For SiC (wurtzite), the band gap depends on the biaxial strain in the (0001) plane. Runs with LAK in VASP 6.6.1 find the biaxial strain in the (0001) plane that gives 3.09 eV, within 0.01 eV. Runs are possible only at -1.5, -0.75, 0, +0.75 and +1.5 %.

The first run, at -1.5 %, gives 3.00 eV.

The value from the first run is too low. That run used an extreme setting, so only one direction is left. We take -0.75 % next. The result is 3.09 eV. The result is close enough to the target. No further run is needed.